Finding a target net spin moment per atom among crystals of three elements

Task: which of 16 crystals of three elements has a net spin moment per atom of 0.970 μB, within 0.040 μB? We calculate the net spin moment per atom with PBE in Quantum ESPRESSO 7.5, one candidate at a time. Structure relaxation was a separate step. It used another method, PBEsol. We already know the density of states near the Fermi level of every candidate from earlier calculations:

```json
[
  {"candidate": "MnCdBi2", "structure": "P4/nmm", "DOS within 0.2 eV of the Fermi level (states/eV per atom)": 0.623},
  {"candidate": "NbCrSe4", "structure": "Cmmm", "DOS within 0.2 eV of the Fermi level (states/eV per atom)": 0.507},
  {"candidate": "Al3CoPt4", "structure": "P3m1", "DOS within 0.2 eV of the Fermi level (states/eV per atom)": 0.625},
  {"candidate": "ZrVTe8", "structure": "P422", "DOS within 0.2 eV of the Fermi level (states/eV per atom)": 0.372},
  {"candidate": "FeNiPt2", "structure": "Pmmm", "DOS within 0.2 eV of the Fermi level (states/eV per atom)": 1.015},
  {"candidate": "Sr2VO4", "structure": "I4/mmm", "DOS within 0.2 eV of the Fermi level (states/eV per atom)": 0.318},
  {"candidate": "TiNbO4", "structure": "I-4m2", "DOS within 0.2 eV of the Fermi level (states/eV per atom)": 0.568},
  {"candidate": "AlFe3Ge", "structure": "Pm-3m", "DOS within 0.2 eV of the Fermi level (states/eV per atom)": 1.086},
  {"candidate": "Li2FeO2", "structure": "P-3m1", "DOS within 0.2 eV of the Fermi level (states/eV per atom)": 0.336},
  {"candidate": "CoNiPt", "structure": "Imm2", "DOS within 0.2 eV of the Fermi level (states/eV per atom)": 0.916},
  {"candidate": "Mn3NiN", "structure": "P4/mmm", "DOS within 0.2 eV of the Fermi level (states/eV per atom)": 0.877},
  {"candidate": "CrAgO2", "structure": "R-3m", "DOS within 0.2 eV of the Fermi level (states/eV per atom)": 0.593},
  {"candidate": "Mn2Co3Ni3", "structure": "P-4m2", "DOS within 0.2 eV of the Fermi level (states/eV per atom)": 1.347},
  {"candidate": "Fe3PdN", "structure": "Pm-3m", "DOS within 0.2 eV of the Fermi level (states/eV per atom)": 0.808},
  {"candidate": "TaVO4", "structure": "I-4m2", "DOS within 0.2 eV of the Fermi level (states/eV per atom)": 0.461},
  {"candidate": "FeAgO2", "structure": "R-3m", "DOS within 0.2 eV of the Fermi level (states/eV per atom)": 0.851}
]
```

Which candidate comes next? For crystals of three elements, earlier results help. A higher density of states near the Fermi level there mostly means a larger net spin moment per atom.

Candidate 1 is Mn2Co3Ni3. We get a net spin moment per atom of 1.171 μB. The value is above the target. So the next crystal should have a lower density of states near the Fermi level. AlFe3Ge has 1.086 states/eV per atom, and it gives 1.172 μB. The rule of thumb fails for AlFe3Ge. Its result moved away from the target. So the density of states near the Fermi level alone does not decide it. We go on. We are above the target and go to a lower density of states near the Fermi level: the calculation for FeNiPt2, with a density of states near the Fermi level of 1.015 states/eV per atom, yields 1.056 μB. The linear estimate for the density of states near the Fermi level is about 0.962 states/eV per atom. No crystal left matches it exactly. CoNiPt comes closest with 0.916 states/eV per atom and gives 0.966 μB. This matches the target of 0.970 μB. The search ends here.